The density of crystals of two elements: a targeted screening

The density of 10 crystals of two elements is to be calculated with PBE in VASP, one candidate at a time, until one meets 6.01 g/cm³ within 0.10 g/cm³.

The following table collects the mean atomic mass, which is known in advance for all candidates.

```
candidate            mean atomic mass (u)
WSe3 (P4/ncc)                      105.19
PdSi2 (P6_3/mmc)                    54.20
SiGe7 (P-43m)                       67.06
GaSi (I-4m2)                        48.90
Y2B (R-3m)                          62.87
CsHg2 (cubic Laves)                178.03
Co3S4 (Fd-3m)                       43.58
SiO2 (I4_1/amd)                     20.03
PdSe (P4_2/m)                       92.70
HgP2 (P2_1/c)                       87.51
```

Earlier results for crystals of two elements show that those with a higher mean atomic mass mostly have a higher density, and this guided the choice of candidates.

1. For the first candidate, CsHg2, the calculation gives 7.60 g/cm³.
2. To bring the result down, we choose a crystal with a lower mean atomic mass, PdSe at 92.70 u, which gives 7.51 g/cm³.
3. The value exceeds the target, so the next candidate has a lower mean atomic mass. This is Co3S4, with 43.58 u, and it gives 5.06 g/cm³.
4. The straight line through the last two points reaches the target at a mean atomic mass near 62.63 u, and Y2B, whose mean atomic mass of 62.87 u is closest among those left, yields 4.10 g/cm³.
5. The result for Y2B moved away from the target, against the rule of thumb, so the mean atomic mass is not all that counts. The search continues. To raise the result, we choose a crystal with a higher mean atomic mass, HgP2 at 87.51 u, which gives 6.05 g/cm³.

This is the crystal that was sought, and the search ends here.